Here the question is which of 14 films that contain tin reaches an ionisation energy of 7.405 eV, within 0.100 eV. The candidates are calculated with PBEsol in GPAW, one at a time.

Earlier calculations already give the mean nearest-neighbour distance of each candidate, as listed in the table below.

| candidate | crystal structure | film | mean nearest-neighbour distance (Å) |
|---|---|---|---|
| SnO2(001) | P4_2/mnm | 6.4 Å | 1.983 |
| SnF2(001) | P2_12_12_1 | 12.3 Å | 2.075 |
| MgSnN2(11-20) | R3m | 6.8 Å | 2.004 |
| GeSnO4(001) | P2_1/c | 10.2 Å | 1.890 |
| MgGe3SnO8(100) | – | 10 Å, Sn at the surface | 1.910 |
| GeSn2Te2Se(11-20) | P3m1 | 4.3 Å | 2.745 |
| Cd2SnO4(010) | Pbam | 5.0 Å | 2.084 |
| Si2GeSnC2(11-20) | P3m1 | 5.2 Å | 1.957 |
| Na2CdSnTe4(100) | I-42m | 12.3 Å | 2.926 |
| SnTe2(001) | Pa-3 | 14.9 Å | 2.826 |
| ZnSnTeC(11-20) | R3m | 3.8 Å | 2.170 |
| GeSnTeSe(110) | P4mm | 8.9 Å | 2.707 |
| Sr2TiSnO6(100) | I4/m | 5.6 Å | 2.005 |
| PbSnS2(110) | P4/mmm | 8.8 Å | 2.799 |

Since earlier results for films that contain tin show that a larger mean nearest-neighbour distance mostly goes with a lower ionisation energy, we can use the mean nearest-neighbour distance to guide the choice. First we calculate SnTe2(001) and obtain 4.208 eV. That is too low, so the next candidate should have a smaller mean nearest-neighbour distance: MgGe3SnO8(100), at 1.910 Å. It gives 6.122 eV. As the value falls short of the target, a crystal with a smaller mean nearest-neighbour distance is chosen next. This is GeSnO4(001), at 1.890 Å, and the result is 7.341 eV. This matches the target within the tolerance, so this crystal is the one we were looking for.